We need the biaxial strain in the (001) plane that brings the density of CoGe (C2/m) to 8.68 g/cm³, within 0.02 g/cm³. Runs are made with PET-OMAD-S in UPET 0.3.1. Runs are possible at -1.2, 0, +1.2 and +2.4 % only.

Run 1 at +2.4 % gives 8.27 g/cm³. The value so far is too low. Since stretching a crystal usually lowers its density, the next setting is 0 %. It gives 8.55 g/cm³. A linear estimate puts the target near -1.1 %. The run at -1.2 %, the nearest available, gives 8.69 g/cm³. The target was 8.68 g/cm³. This result is within the tolerance, so the search stops.